To find which of 8 crystals of three elements came to an effective hole mass of 0.55 mₑ, within 0.03 mₑ, candidates were calculated singly in VASP with revTPSS.

Earlier calculations had given the band gap for each candidate, listed in the table below.

| candidate | structure | band gap (eV) |
|---|---|---|
| Si3GeO8 | C2/m | 3.8 |
| Yb4S3O | Pm-3m | 2.1 |
| Sr3SbAs | Pm-3m | 0.3 |
| Al3AsP2 | P3m1 | 1.3 |
| NbCu3S4 | P-43m | 1.7 |
| Ga2CS | P3m1 | 1.2 |
| Sr2SiO4 | I4/mmm | 4.2 |
| La2CdS4 | spinel | 1.2 |

In earlier results for crystals of three elements, those with a larger band gap tended to have a larger effective hole mass. Candidates were chosen with this in mind. The first candidate was Al3AsP2, whose effective hole mass came out as 0.33 mₑ. The value lay below the target, so Yb4S3O, with a larger band gap (2.1 eV), followed. It gave 0.56 mₑ. The crystal therefore met the requirement, and the search stopped here.